Selecting from films that contain aluminium by electron affinity

One candidate at a time, the electron affinity is calculated with PBE in VASP until one of 10 films that contain aluminium gives 2.91 eV within 0.09 eV.

Earlier calculations give the following band gap for the candidates.

| candidate | crystal structure | film | band gap (eV) |
|---|---|---|---|
| ScAl2InN4(11-20) | R-3m | 6.2 Å | 0.2 |
| Al2InAs3(11-20) | P3m1 | 4.2 Å | 1.8 |
| AlGaO3(001) | C2/m | 22.4 Å | 1.5 |
| AlGa4P5(010) | Imm2 | 9.7 Å | 1.0 |
| RbAlF4(100) | P4/mbm | 10.4 Å | 6.0 |
| LaAlO3(100) | I4/mcm | 8.1 Å | 3.7 |
| AlInS3(10-10) | R-3 | 5.5 Å | 1.7 |
| NaAlO2(010) | Pna2_1 | 10.6 Å | 3.0 |
| GaAl3N4(11-20) | P3m1 | 4.7 Å | 1.7 |
| Al2AsP(11-20) | R3m | 11.9 Å | 1.1 |

Guide for the search: in films that contain aluminium, earlier results pair a larger band gap mostly with a smaller electron affinity.

1. First candidate: AlGa4P5(010), with an electron affinity of 4.44 eV.
2. The result is too high. The next candidate is NaAlO2(010), with a larger band gap of 3.0 eV. It gives 2.61 eV.
3. Being below the target, this result points to a crystal with a smaller band gap. Al2InAs3(11-20), whose band gap is 1.8 eV, gives 3.63 eV.

Search ended without a match after three runs. From the results so far and the search rule, the wanted crystal should have a band gap between 1.8 eV and 3.0 eV, but no untried candidate falls in that range. Closest result: NaAlO2(010), at 2.61 eV.